The question for Co3Ge2S2 (R-3m) is which strain along [0001] under uniaxial stress puts its volume per atom at 14.037 Å³, allowing 0.020 Å³ either way. We find out with PET-OMat-S calculations in UPET. Only the settings -2.4, -1.2, 0, +1.2 and +2.4 % were available for the calculations.

The first run, at +2.4 %, gives 14.117 Å³. The value so far is too high. Since stretching a crystal usually gives it more volume, the next setting should lie on the side that corrects this, so we try +1.2 %, which gives 14.030 Å³.

That is close enough to the target of 14.037 Å³, and the search stops after two runs. Between the runs, an interpolation gives about +1.30 % for exactly 14.037 Å³.